Search among crystals of space group Immm for a crystal with a specified formation energy

To identify a crystal with a formation energy of -2.6795 eV/atom (tolerance 0.0900 eV/atom) among 13 crystals of space group Immm, PBEsol calculations were run in VASP for one candidate at a time. For each candidate, the mean nearest-neighbour distance was already available from earlier calculations and is listed here.

| candidate | mean nearest-neighbour distance (Å) |
|---|---|
| Co2PtSi6 | 2.324 |
| Sr2Cu3O5 | 2.071 |
| Fe3Co | 2.423 |
| Nb3CN2 | 2.176 |
| Co2NiSi6 | 2.297 |
| Co2PdSi6 | 2.322 |
| ZrTi2O6 | 2.066 |
| Y2InN3 | 2.385 |
| Mg4ZnO5 | 2.103 |
| Sc6GaN7 | 2.208 |
| Hf2GeSnO8 | 1.973 |
| Y3In2N5 | 2.381 |
| Zr2Hf2TiN5 | 2.217 |

Among crystals of space group Immm, earlier results showed that the formation energy was mostly higher where the mean nearest-neighbour distance was larger, and candidates were chosen accordingly.

Starting with Zr2Hf2TiN5, we obtained -1.9420 eV/atom. Since the value exceeded the target, the next candidate had a smaller mean nearest-neighbour distance. This was Mg4ZnO5 (2.103 Å), which gave -2.5397 eV/atom. Fitting a straight line to the last two points gave a mean nearest-neighbour distance of roughly 2.076 Å for the target. The candidate nearest to this, Sr2Cu3O5 (2.071 Å), gave -1.5315 eV/atom. Contrary to the expected trend, Sr2Cu3O5 gave a value further from the target, which showed that the mean nearest-neighbour distance was not the sole factor. The search was continued. The next candidate, Hf2GeSnO8, was chosen for its smaller mean nearest-neighbour distance of 1.973 Å, because the previous value was too high. It gave -2.6690 eV/atom. This crystal met the requirement, and the search ended after four runs.